**Determination of the biaxial strain in the (0001) plane at which Ti3Al3C5 (P6_3/mmc) attains a prescribed mean nearest-neighbour distance**

The aim is to find the biaxial strain in the (0001) plane that brings the mean nearest-neighbour distance of Ti3Al3C5 (P6_3/mmc) to 2.035 Å, within 0.002 Å. This is done by a sequence of calculations with PBEsol in GPAW. The settings open to calculation are restricted to -1, 0, +1 and +2 %.

A first calculation is made at 0 %, giving 2.048 Å. The value obtained so far is too high. Since stretching a crystal usually moves its atoms apart, the next run is made at -1 %, which gives 2.035 Å. With this result the target of 2.035 Å is reached within the tolerance, and the search is ended.